At what biaxial strain in the (0001) plane does the in-plane stress of GaAs (wurtzite) reach 3.7 GPa within 0.4 GPa? Runs with PBE+D3(BJ) in GPAW settle this. Calculations are available only at -2.4, -1.2, +1.2 and +2.4 %, so the answer must be chosen from these settings.

A first calculation at −2.4 % yields −4.3 GPa. The value so far is too low. Since more stretching needs more tensile stress, the next run uses −1.2 %, which gives −2.0 GPa. Still short of the target, the search continues in the same direction at +2.4 %, which yields 3.6 GPa. The result is within the tolerance, which ends the search after three runs.